## Tuning the volume per atom of MnGaCu2Se4 (I-4) by biaxial strain in the (001) plane

The aim was to find the biaxial strain in the (001) plane at which the volume per atom of MnGaCu2Se4 (I-4) reached 22.64 Å³, within 0.02 Å³. This was done with PET-OMat-S calculations in UPET. The calculations were restricted to the settings -1.6, -0.8, 0, +0.8 and +1.6 %, and no other values were accessible.

At -1.6 %, the first run gave 22.20 Å³. The result up to this point had been too low. As stretching a crystal usually gives it more volume, -0.8 % lay on the side that should correct this, and it gave 22.32 Å³. A linear estimate from the last two runs put the target at about +1.33 %, so the next run was made at the nearest available setting, +1.6 %. It gave 22.64 Å³. This met the target within the tolerance, which concluded the search.